**Which biaxial strain in the (0001) plane gives GeBi2Te4 (R-3m) the mean nearest-neighbour distance we want**

The question here is at which biaxial strain in the (0001) plane the mean nearest-neighbour distance of GeBi2Te4 (R-3m) reaches 3.050 Å, within 0.002 Å. We answer it with rev-vdW-DF2 calculations in VASP. Runs can only be done at the following settings: -1, 0, +1 and +2 %.

Starting at +2 %, we get 3.071 Å.

Running 0 % next gives 3.050 Å. The choice of side comes from the fact that stretching a crystal usually moves its atoms apart, and the value before it was too high. The target of 3.050 Å is met within the tolerance, and the search ends here.